**Which of the single layers has the wanted ionisation energy**

Among 13 single layers, find one with an ionisation energy of 6.06 eV to within 0.08 eV. Each candidate needs its own LDA calculation in GPAW. Before these calculations, each crystal structure had been relaxed with PBE+D3(BJ). We start from known values. Earlier calculations give the band gap listed here for each candidate.

```
candidate    band gap (eV)
MgZnI4                 1.9
Hf3TiS8                0.6
SbAsTe2S               0.8
Li3AlGa2S6             2.6
SiS2                   3.1
LiGaCl4                3.1
WMoSe4                 1.5
ZnSe                   2.2
BiSb5Te6Se3            0.7
GeSnSe4                0.2
Bi4Se5S                0.8
LiInI2Br2              1.6
BiSb3Te4Se2            0.6
```

Earlier results for single layers show a pattern. Those with a larger band gap mostly have a higher ionisation energy. This guides our choice. SiS2 comes first. Its ionisation energy is 6.65 eV. A smaller band gap should bring the value down. So we try ZnSe, at 2.2 eV. The result is 6.11 eV. This is the crystal we were looking for.